## Screening crystals that contain niobium for a target formation energy

Target: a formation energy of -0.4398 eV/atom, within 0.0700 eV/atom, among 11 crystals that contain niobium. Calculations run one candidate at a time, with PBEsol in SIESTA.

Mean nearest-neighbour distance of each candidate, from earlier calculations:

```
candidate          mean nearest-neighbour distance (Å)
NaNb4O5F (P4/mmm)                                2.151
Nb2W2Mo3 (R3m)                                   2.693
NbGe2 (P6_222)                                   2.670
NbSi (Cmcm)                                      2.500
ScNbS4 (I-4)                                     2.308
Zr2TiNbN2 (Amm2)                                 2.139
ZrNbN2 (P-6m2)                                   2.222
Nb2SiN (P4/mmm)                                  2.380
Ta2NbC3 (C2/m)                                   2.214
Zr7NbN8 (C2/m)                                   2.258
TiNbRu2 (Heusler)                                2.686
```

Among crystals that contain niobium, a larger mean nearest-neighbour distance has mostly gone with a higher formation energy in earlier results, so that guides which candidate to try.

Zr7NbN8 is calculated first and gives -2.0824 eV/atom. To raise the result, the next crystal has a larger mean nearest-neighbour distance: TiNbRu2, at 2.686 Å. Its calculation gives -0.4703 eV/atom. That matches the target of -0.4398 eV/atom within the tolerance. Search done after two runs.